Share of Ge replaced by Si as a means to set the volume per atom of PdWGe (P-62m)

At which share of Ge replaced by Si does the volume per atom of PdWGe (P-62m) reach 13.91 Å³, within 0.04 Å³? We answer this with LDA calculations in VASP. The accessible settings are restricted to 0, 33.3, 66.7 and 100 %.

The run at 66.7 % returns 14.20 Å³.

This is too high, and one run does not show the direction, so a second run follows at 33.3 %. It gives 14.50 Å³.

The last two results, joined by a straight line, meet the target near 99 %. At 100 %, the closest available setting, the value is 13.93 Å³.

The result lies within tolerance, so the search stops after three runs.